Among 12 crystals of four elements, we look for a volume per atom of 33.107 Å³, give or take 0.800 Å³. The candidates are calculated one after another using MACE-MPA-0 in MACE. For every candidate, the mean atomic mass is already known and listed here.

\begin{tabular}{lr}
\hline
candidate & mean atomic mass (u) \\
\hline
Ti2SnN2O (I4mm) & 43 \\
Al2Ga4As3P3 (Cm) & 54 \\
CuAgGeO3 (Pmm2) & 49 \\
ScGaIn2O6 (R3) & 44 \\
CaZnRh4O8 (F-43m) & 46 \\
Sn2BiSb3Te8 (Pm) & 131 \\
Fe3Co4Ni2Si3 (P-3m1) & 50 \\
Hf2TiNbS8 (Cmm2) & 63 \\
Ta2Ru2CN3 (P3m1) & 77 \\
Si2GeSnC (Cm) & 52 \\
BaSrTi2O6 (Amm2) & 42 \\
GaTlTeSe (P4/mbm) & 120 \\
\hline
\end{tabular}

Earlier results for crystals of four elements show that those with a higher mean atomic mass mostly have a larger volume per atom. We use this to guide the choice.

Our first calculation is for Si2GeSnC, and it gives a volume per atom of 18.433 Å³. We need to go up, so we try a higher mean atomic mass: GaTlTeSe at 120 u, which gives 30.539 Å³. That is too low, so the next candidate should have a higher mean atomic mass: Sn2BiSb3Te8, with 131 u. It gives 32.575 Å³. This is close enough, so the search ends with this crystal after three runs.